**Setting the pressure to obtain a given minimum direct gap for SrO (CsCl type)**

To find where the minimum direct gap of SrO (CsCl type) equals 2.49 eV within 0.01 eV, we vary the pressure and calculate each setting with PBEsol+D3 in PySCF. Before these calculations, the crystal structures are relaxed with HSE06. We compute this quantity only at 0, 5, 10, 15 and 20 GPa.

A first calculation at 0 GPa gives 2.66 eV. The search starts at one end of the range, where the value turns out too high. The remaining settings all lie on one side, and the run with 10 GPa returns 2.55 eV. A linear estimate from the last two runs puts the target near 15.5 GPa, so we run at 15 GPa, the closest available setting, and obtain 2.49 eV. With this value inside the tolerance around the target of 2.49 eV, the search concludes.

The runs appear below in the sequence in which we performed them.

```
pressure (GPa)  minimum direct gap (eV)
0                                  2.66
10                                 2.55
15                                 2.49
```